For Lu2O3 (P-3m1), the biaxial strain in the (0001) plane is sought at which the density equals 9.95 g/cm³, with a tolerance of 0.01 g/cm³. The values are obtained from calculations with LAK in VASP. For this purpose, computations are limited to the values -1.5, -0.75, 0, +0.75 and +1.5 %.

An initial calculation at 0 % yields 10.08 g/cm³. It is known that stretching a crystal usually lowers its density. As the value at this stage is too high, the search proceeds to +1.5 %, which gives 9.95 g/cm³. With this result the target of 9.95 g/cm³ is met within the tolerance, and the search is complete.